Searching over biaxial strain in the (0001) plane for a target minimum direct gap in ZrHfS4 (P-3m1)

Our question: at what biaxial strain in the (0001) plane does the minimum direct gap of ZrHfS4 (P-3m1) reach 1.600 eV, within 0.020 eV? We answer it with r2SCAN+rVV10 calculations in VASP. Runs are possible at 0, +1.5, +3 and +4.5 %, and at no other setting.

The first run is at 0 %. It gives 1.830 eV. We started at the extreme setting. The value was too high. So we can only move in one direction, and +1.5 % comes next. It gives 1.715 eV. A linear estimate from the last two runs puts the target near +3.0 %. We take the closest setting we have, +3 %. The result is 1.609 eV. This is close enough to the target of 1.600 eV. We stop here.